Finding the biaxial strain in the (001) plane at which Cu2HgGeS4 (I-42m) reaches a target strain normal to the plane

Target: a strain normal to the plane of 2.72 % for Cu2HgGeS4 (I-42m), with a tolerance of 0.30 %. We vary the biaxial strain in the (001) plane and calculate each case with r2SCAN in VASP 6.6.1. The settings we can actually compute are -2, -1, +1 and +2 %, and no others.

At -1 % the result is 1.32 %.

So far the result is too low. The physics helps here: a crystal that is stretched in a plane usually gets thinner across it. Following that, we run -2 % and obtain 2.65 %. The result matches 2.72 % within the tolerance, which ends the search after two runs.